# Which of the films that contain zirconium has the required ionisation energy

Among 12 films that contain zirconium, we want the one whose ionisation energy lies within 0.20 eV of 4.41 eV. We calculate the ionisation energy for one candidate at a time with PBEsol, using GPAW 26.7.0.

The mean nearest-neighbour distances of the candidates, known from earlier calculations, are as follows:

```
candidate,crystal structure,film,mean nearest-neighbour distance (Å)
Zr2HfS6(11-20),P-3m1,4.7 Å,2.49
ZrSiGe2O8(100),Cmmm,9.3 Å,1.84
ZrGeO4(010),Cmmm,6.7 Å,1.91
ZrSiC2(11-20),R3m,6.6 Å,1.92
ZrHfSe2O2(010),–,"7 Å, Se at the surface",2.23
ZrHfS4(010),P2_1/c,9.4 Å,2.47
Sr2ZrTiO6(100),I4/m,5.6 Å,2.00
BaCaZr2O6(100),Imm2,11.7 Å,2.10
ZrHfC2(10-10),R-3m,3.8 Å,2.16
ZrTiO4(100),Pmn2_1,5.8 Å,1.84
Zr4As4C(100),I4/mmm,4.6 Å,2.41
ZrHfO4(110),I4_1/a,5.4 Å,2.05
```

Earlier results for films that contain zirconium show that those with a larger mean nearest-neighbour distance mostly have a lower ionisation energy. We use this to guide the choice of the next candidate.

1. The calculation for ZrTiO4(100), our first candidate, returns 7.55 eV.
2. To bring the value down toward the target, we try a larger mean nearest-neighbour distance. Zr4As4C(100), at 2.41 Å, gives 4.35 eV.

This crystal falls within the tolerance of the target, so the search ends with it.